The question here concerns Zr2HfCo6Si6 (C2/m): what strain along [100] under uniaxial stress brings its transverse strain to 0.448 %, give or take 0.040 %? Calculations with PBE, carried out in VASP 6.6.1, provide the answer. The calculations, however, can only be carried out at -1.5, -0.75, +0.75 and +1.5 %, and at no other settings.

The first run, at -0.75 %, gives 0.213 %. The result up to this point is too low. It is known that a crystal that is stretched in one direction usually shrinks across it, so the setting has to be shifted accordingly, and with -1.5 % the calculation gives 0.439 %. This meets the target of 0.448 % within the tolerance, and so the search is finished.